Among 11 barium-doped crystals that contain oxygen, we look for a substitution energy of 3.904 eV within 0.200 eV, computing each candidate with PBE in VASP 6.6.1.

The following table gives the distance to the site's neighbours of the candidates, as obtained in earlier calculations.

```
candidate  crystal structure                      defect  mean distance to neighbours (Å)
La2O3                  P-3m1  Ba-doped, cell of 30 atoms                           2.7523
LaAgO2                  R-3m  Ba-doped, cell of 28 atoms                           2.6694
Sr2HfO4                 Pbam  Ba-doped, cell of 28 atoms                           2.7032
La4Y2O9                 P3m1  Ba-doped, cell of 45 atoms                           2.5470
CsLiSO4                 P6_3  Ba-doped, cell of 28 atoms                           3.0531
Sr2LaFeO6                R-3  Ba-doped, cell of 30 atoms                           2.8324
SrCu2O2             I4_1/amd  Ba-doped, cell of 30 atoms                           2.8127
ZrFe2PbO6                 R3  Ba-doped, cell of 40 atoms                           2.6790
LaYAl2O6                 R32  Ba-doped, cell of 40 atoms                           2.5614
Y2TaNbO8                  C2  Ba-doped, cell of 24 atoms                           2.6560
Sr2TiRuO6             P4/mmm  Ba-doped, cell of 40 atoms                           2.8350
```

Among barium-doped crystals that contain oxygen, a larger distance to the site's neighbours has mostly gone together with a lower substitution energy in earlier results, and the search makes use of this.

We start with Ba-doped SrCu2O2. The calculation gives 0.127 eV. Too low. Next comes Ba-doped Y2TaNbO8, with a smaller distance to the site's neighbours of 2.6560 Å. We obtain 5.163 eV. From a linear estimate through the last two points, the target lies at a distance to the site's neighbours of about 2.6952 Å. Ba-doped Sr2HfO4, at 2.7032 Å, comes closest and returns 0.782 eV. A straight line through the last two results puts the target at a distance to the site's neighbours of about 2.6696 Å. Among the remaining candidates Ba-doped LaAgO2 comes nearest (2.6694 Å), and it gives 3.783 eV. This crystal matches the target of 3.904 eV, and the search stops after four runs.